Finding a target electron affinity among films with (11-20) faces

Candidates come from a set of 11 films with (11-20) faces, and HSE06+D3(BJ) calculations in VASP give the electron affinity of each in turn until one reaches 4.108 eV, within 0.080 eV. A relaxation with PBEsol precedes these calculations and supplies the crystal structures.

For each candidate, earlier calculations supply the band gap, shown in the table that follows.

```
candidate,crystal structure,film,band gap (eV)
SrCaO2(11-20),P-6m2,8.5 Å,1.9
HgCdTe2(11-20),P3m1,9.2 Å,1.9
Zn2Si2BiSb2As(11-20),–,"8 Å, Bi at the surface",0.6
GaInSb2(11-20),R3m,6.7 Å,0.5
MgGeN2(11-20),P3m1,9.6 Å,2.0
CdZnS2(11-20),P3m1,7.9 Å,3.3
LiInTe2(11-20),P3m1,4.5 Å,3.0
CdHgTeSe(11-20),R3m,4.5 Å,2.3
Al2PN(11-20),R3m,5.2 Å,1.7
Li2Ag2BrCl3(11-20),R3m,9.5 Å,3.8
MgO(11-20),wurtzite,8.3 Å,4.6
```

Earlier results for films with (11-20) faces show that those with a larger band gap mostly have a smaller electron affinity. This guides the choice of the next candidate.

For the first candidate, SrCaO2(11-20), the calculation yields an electron affinity of 1.263 eV.

Too low, so we turn to Zn2Si2BiSb2As(11-20), whose band gap of 0.6 eV is smaller. It gives 4.148 eV.

This crystal is the one the search looks for, so the search ends here.